The question was which of 9 crystals of space group Fm-3m reaches a density of 4.979 g/cm³ within 0.100 g/cm³, and we answered it by calculating one candidate at a time with MACE-MPA-0 in MACE. Below, each candidate is shown with its known mean atomic mass.

```
candidate   mean atomic mass (u)
La2AlFeSe6                 83.45
Sr2HfGeO6                  52.24
Cs2ScInH6                  43.16
KW3                       147.65
NaPb2IO6                   66.03
Li3Bi                      57.45
SrMgTi2O6                  30.37
BaSrPb2O6                  73.53
Ti2SnPbO6                  51.76
```

Among crystals of space group Fm-3m, a higher mean atomic mass has mostly gone with a higher density in earlier results, and this guides which candidate to try.

1. The first candidate is NaPb2IO6, whose density comes out as 7.726 g/cm³.
2. This is too high, so we turned to a crystal with a lower mean atomic mass: SrMgTi2O6, whose mean atomic mass is 30.37 u, gives 4.264 g/cm³.
3. A linear estimate from the last two results points to a mean atomic mass of about 37.73 u. Among those left, Cs2ScInH6 (43.16 u) is closest, with a result of 3.729 g/cm³.
4. With Cs2ScInH6 the value moved the wrong way, so the mean atomic mass is not the only factor at work, and we carried on with the remaining candidates. Since the result is too low, we chose Li3Bi, whose mean atomic mass is higher at 57.45 u, and obtained 5.023 g/cm³.

The result falls within the tolerance, so this is the crystal the search was looking for.